Question: which strain along [0001] under uniaxial stress gives AgPt (WC type) a Fermi velocity of 8.601 ×10⁵ m/s, to within 0.010 ×10⁵ m/s? Runs with GPAW at the WC level settle it. No setting other than 0, +0.75, +1.5 and +2.25 % can be run.

The run at 0 % comes first and gives 8.571 ×10⁵ m/s. Since the first run was already at an end of the range and came out too low, all remaining settings lie on one side. +1.5 % is next and gives 8.700 ×10⁵ m/s. As the target falls between the results for 0 % and +1.5 %, the run at +0.75 % is next, with 8.634 ×10⁵ m/s. The target of 8.601 ×10⁵ m/s falls between the results for 0 % and +0.75 %, two adjacent settings, and neither result is within tolerance. So no setting fits. The closest is 0 % (8.571 ×10⁵ m/s), and a straight line between the two meets the target at roughly +0.36 %.